**A wanted volume per atom among crystals of space group Immm that contain oxygen**

The question is which of 10 crystals of space group Immm that contain oxygen comes within 0.20 Å³ of a volume per atom of 8.61 Å³. Calculations with MACE-MPA-0 in MACE check one candidate at a time.

The mean atomic mass of every candidate is already known:

```
candidate  mean atomic mass (u)
PdPb2O3                   94.80
Sr3Cu2O5                  46.99
SnSiO4                    35.13
SiGe2SnO8                 35.00
Ca2MgO3                   25.41
Na2TiO3                   23.64
ZrSi3O8                   25.29
HfSi3O8                   32.56
TiSi3O8                   21.68
Ti2GeSnO8                 34.59
```

Earlier results for crystals of space group Immm that contain oxygen show a trend: the mean atomic masses and volumes per atom mostly rise together. This trend steers the choice of the next candidate.

The search begins with Ti2GeSnO8, whose volume per atom is 10.93 Å³.

That is too high, so the next candidate has a lower mean atomic mass: TiSi3O8, at 21.68 u. It gives 8.69 Å³.

This is the crystal sought. The search takes two runs in all.